Tuning the mean nearest-neighbour distance of Sc3AlIn2N6 (P3m1) by biaxial strain in the (0001) plane

At which biaxial strain in the (0001) plane does the mean nearest-neighbour distance of Sc3AlIn2N6 (P3m1) reach 2.207 Å, within 0.001 Å? Calculations with CHGNet 0.3.0+D3(BJ) in the chgnet package answer this. No settings other than -0.75, 0, +0.75 and +1.5 % are available for runs.

First run at 0 %: 2.211 Å. So far the result is too high, and because stretching a crystal usually moves its atoms apart, the search moves to −0.75 %: 2.206 Å. With 2.206 Å, the run at −0.75 % meets the target after two runs.